Selecting one of the crystals of space group Amm2 by its net spin moment per atom

I want to find which of the 14 crystals of space group Amm2 reaches a net spin moment per atom of 0.88 μB, within 0.07 μB. To answer this I calculate one candidate at a time with PBEsol in GPAW. From earlier calculations I already have the density of states near the Fermi level of every candidate. They are listed here.

<table>
<tr><th>candidate</th><th>DOS within 0.2 eV of the Fermi level (states/eV per atom)</th></tr>
<tr><td>VPb2SbO6</td><td>0.30</td></tr>
<tr><td>KZr2TiO6</td><td>0.45</td></tr>
<tr><td>MnWB2</td><td>0.45</td></tr>
<tr><td>Mn3Ni3Sn2</td><td>0.88</td></tr>
<tr><td>Co3Au3Sn2</td><td>1.15</td></tr>
<tr><td>CrW2As2C</td><td>0.48</td></tr>
<tr><td>Mn2Fe5Pt</td><td>1.30</td></tr>
<tr><td>Co3Ir3W2</td><td>0.69</td></tr>
<tr><td>CoPt5Si2Ge</td><td>0.52</td></tr>
<tr><td>Y2Mn2AlSb</td><td>1.26</td></tr>
<tr><td>TiAlBi2O6</td><td>0.37</td></tr>
<tr><td>Co3NiSn2</td><td>1.20</td></tr>
<tr><td>Fe5Co2Pd2Pt</td><td>0.76</td></tr>
<tr><td>TaMnC2</td><td>0.55</td></tr>
</table>

Earlier results for crystals of space group Amm2 show that those with a higher density of states near the Fermi level mostly have a larger net spin moment per atom. I used this to guide the choice.

1. The first candidate is Co3Au3Sn2, with a net spin moment per atom of 0.52 μB.
2. Below the target, so next comes Mn2Fe5Pt, whose density of states near the Fermi level is higher at 1.30 states/eV per atom. It gives 1.92 μB.
3. A straight line through the last two results puts the target at a density of states near the Fermi level of about 1.19 states/eV per atom. Of the remaining candidates, Co3NiSn2 comes nearest (1.20 states/eV per atom), and it gives 0.42 μB.
4. From the last two runs, a straight line reaches the target at a density of states near the Fermi level of about 1.23 states/eV per atom. I took Y2Mn2AlSb (1.26 states/eV per atom), the nearest one left, and got 0.90 μB.

The result meets the target value 0.88 μB, so this is the crystal I was looking for.